Calculations with LDA in GPAW 26.7.0 are made for one candidate at a time, to find which of 12 films with (100) faces that contain oxygen has an ionisation energy of 8.313 eV within 0.100 eV. All calculations were performed on structures relaxed with r2SCAN. The table below lists the band gap of the candidates as known from earlier calculations.

| candidate | crystal structure | film | band gap (eV) |
|---|---|---|---|
| SiO2(100) | C222_1 | 4.3 Å | 6.034 |
| CdSeO4(100) | Pmn2_1 | 13.1 Å | 2.025 |
| Zn2AgBO4(100) | I-42m | 4.7 Å | 1.092 |
| ZnSn2O3(100) | C2/m | 4.4 Å | 0.824 |
| GeSnO4(100) | P-42_1m | 4.6 Å | 2.443 |
| HfSnO4(100) | Cmmm | 13.5 Å | 1.450 |
| ZrO2(100) | P4_2/mnm | 9.7 Å | 3.849 |
| Ga2O3(100) | C2/m | 17.9 Å | 2.146 |
| Bi2O3(100) | P2_1/c | 10.8 Å | 2.359 |
| LiGaO2(100) | Pna2_1 | 8.1 Å | 1.942 |
| BSbO4(100) | I-4 | 12.0 Å | 2.245 |
| ZrSO(100) | P4/nmm | 5.4 Å | 1.575 |

Earlier results for films with (100) faces that contain oxygen indicate that a larger band gap mostly comes with a higher ionisation energy, and the candidates are chosen with this in mind.

For ZnSn2O3(100), taken first, the ionisation energy is found to be 4.871 eV.

Too low a value is obtained, so the search moves to a larger band gap. For ZrO2(100), with 3.849 eV, the result is 7.824 eV.

As the value is too low, SiO2(100) is calculated next, its band gap being larger at 6.034 eV. The result is 8.373 eV.

The target value of 8.313 eV is reached with this crystal, after three runs in total.